We want the biaxial strain in the (001) plane at which the volume per atom of Mg3Zn2O5 (C2/m) comes to 9.233 Å³, give or take 0.020 Å³. Calculations with rigid-ion Morse in LAMMPS should tell us. Keep in mind that the calculations can only be done at -1.6, -0.8, 0, +0.8 and +1.6 %.

Our first run is at 0 %. It comes out at 9.335 Å³. So far the result is too high. We know that stretching a crystal usually gives it more volume, so that points to -1.6 % as the next setting. It gives 9.144 Å³. The straight line through the two most recent runs hits the target around -0.85 %. At -0.8 %, the nearest available setting, we get 9.239 Å³. Close enough to the target of 9.233 Å³, so we are done after three runs.